Using PBE in VASP 6.6.1, we calculate the mean nearest-neighbour distance of LaPb3 (Cu3Au type) at several settings of the share of Pb replaced by Sn, looking for the one that gives 3.479 Å within 0.006 Å. Runs are available at 0, 33.3, 66.7 and 100 % and at no other settings.

The first run, at 66.7 %, gives 3.443 Å. The value is below the target, but a single run does not show the direction. A second run at 33.3 % gives 3.477 Å. That result is close enough to 3.479 Å, and we can stop.